The task: among 14 crystals of three elements, find one whose minimum direct gap is 0.7 eV, within 0.1 eV. We run AM05 in ABINIT 10.8.3 for one crystal at a time. The crystal structures were relaxed beforehand with a different method, PBEsol.

The mean atomic mass is already known for every candidate. Here it is:

| candidate | structure | mean atomic mass (u) |
|---|---|---|
| B5As2P3 | R3m | 29.68 |
| GaInP2 | R3m | 61.62 |
| LiNbO3 | C2/m | 29.57 |
| Sc2GeS4 | I-4m2 | 41.54 |
| NbVO5 | Cm | 31.98 |
| PbClF | P4/nmm | 87.22 |
| AlB2As3 | Imm2 | 45.56 |
| TiSiO4 | F-43m | 23.32 |
| ZrNiSn | half-Heusler | 89.54 |
| Al3InN4 | I4/mmm | 31.47 |
| HfGeO4 | Cmmm | 52.52 |
| AlIn3N4 | P3m1 | 53.43 |
| B4AsP3 | I-42m | 26.39 |
| Al2GaAs3 | P3m1 | 58.08 |

Earlier results for crystals of three elements link the two properties the opposite way: a higher mean atomic mass mostly comes with a smaller minimum direct gap. This holds for crystals of three elements, and we use it to guide the choice.

1. The first candidate is B4AsP3. Its minimum direct gap comes out as 1.3 eV.
2. That is too high. So next we pick a crystal with a higher mean atomic mass: NbVO5, at 31.98 u. It gives 2.0 eV.
3. The rule of thumb fails for NbVO5. Its result is further from the target. Other things matter besides the mean atomic mass. We go on. We are above the target. So we look for a higher mean atomic mass. AlIn3N4, at 53.43 u, gives 0.3 eV.
4. The linear estimate from the last two results is a mean atomic mass of about 48.38 u. AlB2As3, at 45.56 u, is the nearest one left. Its result is 0.7 eV.

This is the crystal we were looking for.